Among 11 crystals that contain tin, the workflow searches for one with a band gap of 4.01 eV within 0.10 eV. The band gap is obtained from r2SCAN calculations in GPAW, one candidate at a time. Before these calculations, the structures had been relaxed with a different method, PBEsol. The following table gives the mean atomic mass of every candidate, which is known in advance.

| candidate | structure | mean atomic mass (u) |
|---|---|---|
| CuAgSn2 | P3m1 | 102 |
| Cd2GeSnP4 | Fmm2 | 68 |
| SiGe2Sn | P-4m2 | 73 |
| CsSnBrCl2 | P4/mmm | 80 |
| Zn2SiSnO6 | R3 | 37 |
| SiGe2Sn | I-42d | 73 |
| GeSnPb2 | P3m1 | 151 |
| Ti4GaSn | P-6m2 | 63 |
| Ni2AgSn | Heusler | 86 |
| TiSnC2 | R-3m | 48 |
| Mg4SiSnO8 | F-43m | 27 |

For crystals that contain tin, earlier results indicate that the band gap is mostly smaller where the mean atomic mass is higher. The search uses this to decide which candidate to try.

For the first candidate, TiSnC2, the calculation gives 0.00 eV. The result is below the target. The search therefore moves to a crystal with a lower mean atomic mass, Mg4SiSnO8 (27 u), which gives 3.96 eV. The search is complete after two runs, because this crystal matches the target within the tolerance.